Looking through crystals of four elements for a given maximum zone-centre phonon frequency without LO shift

The goal is a maximum zone-centre phonon frequency without LO shift of 721 cm⁻¹, with a tolerance of 20 cm⁻¹, among 9 crystals of four elements. We work through them one by one with SevenNet-0 calculations in SevenNet 0.13.0.

Earlier calculations give us the volume per atom for each candidate. They are collected here:

| candidate | structure | volume per atom (Å³) |
|---|---|---|
| HfNbIn2Si2 | P-3m1 | 19.003 |
| MgZr4ZnO10 | Amm2 | 14.004 |
| AlInSbAs | Pm | 29.630 |
| BaSnO2F2 | R3m | 15.252 |
| BaAl2SnO6 | Imm2 | 11.482 |
| Ba3HfAl2O8 | Cm | 13.838 |
| TaMnAlRu | F-43m | 14.206 |
| RbMgCuF4 | P4/mmm | 16.673 |
| Ti2Cr2SiC3 | P3m1 | 10.612 |

Earlier results for crystals of four elements show that those with a larger volume per atom mostly have a lower maximum zone-centre phonon frequency without LO shift. That gives us a way to choose the next candidate. The first candidate is AlInSbAs, which gives 301 cm⁻¹. The value is below the target, so we move to HfNbIn2Si2, with its smaller volume per atom of 19.003 Å³. It gives 211 cm⁻¹. Against what the rule of thumb suggests, HfNbIn2Si2 takes us further from the target, which shows the volume per atom isn't the whole story. Since that's too low, we look for a smaller volume per atom. For BaAl2SnO6 the volume per atom is 11.482 Å³, and the result is 749 cm⁻¹. Since that's too high, we look for a larger volume per atom. For Ba3HfAl2O8 the volume per atom is 13.838 Å³, and the result is 732 cm⁻¹. So this crystal is the match, and the search ends after four runs.